We search 8 crystals of three elements for one whose band gap equals 2.36 eV within 0.10 eV. Each candidate in turn gets a calculation with PBE in CP2K 2026.2. A relaxation with PBEsol precedes these calculations and supplies the structures. The known mean atomic mass of all candidates appears in the following table.

| candidate | mean atomic mass (u) |
|---|---|
| ZrHfC2 (Pmmn) | 73.43 |
| MgTiO3 (R-3) | 24.03 |
| TaGaO4 (I-4m2) | 52.44 |
| Sr3CaS4 (Pm-3m) | 53.90 |
| Ta3NbC4 (I4/mmm) | 85.47 |
| Ga5As4P (R3m) | 67.93 |
| NbMnC2 (P6_3/mmc) | 42.97 |
| Ru2WN3 (P-6m2) | 71.33 |

The choice follows a trend from earlier results for crystals of three elements: those with a higher mean atomic mass mostly have a smaller band gap. Starting with TaGaO4, we find a band gap of 2.53 eV. This is too high, so the next candidate has a higher mean atomic mass: Sr3CaS4, with 53.90 u. It gives 2.34 eV. The crystal thus fulfils the condition, and the search ends after two runs.